The aim is to locate the strain along [001] under uniaxial stress for which TaAl3 (I4/mmm) has a density of 6.89 g/cm³, accurate to 0.01 g/cm³, and GPAW calculations at the PBE level serve this purpose. Because runs can be performed only at -2, -1, 0, +1 and +2 %, the discussion that follows is confined to these settings.

The opening run is made at 0 % and returns 6.80 g/cm³. The result so far was too low, and since stretching a crystal usually lowers its density, the next run used -2 %, which gave 6.89 g/cm³. Since this meets the target of 6.89 g/cm³ within the tolerance, the search ended here, having required two runs in all.